Task: search 9 films that contain arsenic for an electron affinity of 4.47 eV within 0.03 eV, running PBE in SIESTA 5.4.2 for one candidate at a time. The geometries come from an earlier relaxation with another method, r2SCAN. Start from band gap, known for each candidate from earlier calculations.

| candidate | crystal structure | film | band gap (eV) |
|---|---|---|---|
| Al2AsP(110) | Pmn2_1 | 6.8 Å | 1.8 |
| In3AsP2(100) | Imm2 | 8.4 Å | 1.3 |
| AlAs(110) | zinc blende | 14.1 Å | 0.9 |
| IrAs2(010) | P2_1/c | 6.1 Å | 0.5 |
| Al4GaSb4As(010) | Cm | 4.3 Å | 1.6 |
| AlIn2SbAs2(010) | Imm2 | 8.6 Å | 0.8 |
| AlGaIn4As6(010) | Cm | 18.9 Å | 0.6 |
| AlGa2Sb2As(11-20) | P3m1 | 8.5 Å | 0.9 |
| GaInBiAs(11-20) | R3m | 8.8 Å | 0.7 |

Earlier results for films that contain arsenic show band gap and electron affinity mostly moving in opposite directions: a larger band gap, a smaller electron affinity. The next candidate is chosen accordingly.

Calculating Al2AsP(110) first yields an electron affinity of 3.64 eV.

Since the value is too low, GaInBiAs(11-20) follows, its band gap being smaller at 0.7 eV. It yields 3.66 eV.

This is too low, so a crystal with a smaller band gap comes next: IrAs2(010), with a band gap of 0.5 eV. It gives 4.49 eV.

This is the crystal sought, found after three runs.